The aim was to find which of 11 crystals that contain aluminium has a formation energy of −0.359 eV/atom to within 0.020 eV/atom. Candidates were calculated one after another with SevenNet at the SevenNet-0 level. The mean atomic mass of each candidate, which is already known, is listed in the following table.

```
candidate    structure  mean atomic mass (u)
AlMo4P2C         P-3m1                  60.6
Al6CoNi2         P-3m1                  37.6
Al4Ni3Rh        P4/mmm                  48.4
Al2Ga3BN6           Cm                  29.8
Sc2Al2SiO8        C2/m                  23.1
AlIn2AsN2         P3m1                  59.9
Zr4AlGaC2        P-6m2                  60.7
Al6CoNiRu         P3m1                  42.3
AlGaIn2AsP3         Cm                  61.8
AlGaInAs3           Cm                  72.7
Al2InSb2As        P3m1                  81.2
```

For crystals that contain aluminium, earlier results indicate that the formation energy is mostly higher when the mean atomic mass is higher. This relation was applied in selecting the candidates.

The calculation for AlMo4P2C, chosen as the first candidate, yielded −0.382 eV/atom. Since the value fell short of the target, Zr4AlGaC2, with a higher mean atomic mass of 60.7 u, was calculated next, yielding −0.718 eV/atom. With Zr4AlGaC2, the result departed from the target despite the rule of thumb, so the mean atomic mass is evidently not decisive on its own. The search was then continued. A crystal with a higher mean atomic mass was required, since the result was too low. For AlGaInAs3, with 72.7 u, the calculation yielded −0.361 eV/atom. With this value, the crystal sought was found, and no further candidates were examined.